A search among crystals that contain aluminium for a chosen elastic constant C33

Which of 12 crystals that contain aluminium has an elastic constant C33 of 366.53 GPa, within 10.00 GPa? The elastic constant C33 is calculated for one candidate at a time, with MACE-MPA-0 in MACE. We start from earlier calculations. They give the following formation energy for the candidates.

| candidate | structure | formation energy (eV/atom) |
|---|---|---|
| AlGa2InO6 | P-3m1 | −2.122 |
| SrZrAl4Pd4 | P4mm | −0.713 |
| YSc2Al2As5 | R3m | −0.839 |
| Al4NiHg | R-3m | −0.186 |
| Al2Ga3InSb6 | P3m1 | −0.148 |
| AlGaIn2O6 | P-6m2 | −2.151 |
| Al2Ga3Sb3As2 | R3m | −0.236 |
| MgTiAl2O6 | P4/mmm | −2.483 |
| AlGa6As3P4 | R3m | −0.420 |
| Al6RhIr5 | P4/mmm | −0.981 |
| CaAlCdSi2 | P3m1 | −0.150 |
| AlIn4SbP4 | I-4 | −0.264 |

A rule from earlier results applies to crystals that contain aluminium. Those with a higher formation energy mostly have a lower elastic constant C33. So the formation energy guides the choice. We start with AlGa6As3P4. The result is 146.30 GPa. Below target, so the search turns to a lower formation energy. AlGaIn2O6 has −2.151 eV/atom and gives 269.15 GPa. Too low. We move to a lower formation energy and pick MgTiAl2O6 (−2.483 eV/atom). The result is 367.54 GPa. That is close enough to 366.53 GPa. The search ends after three runs.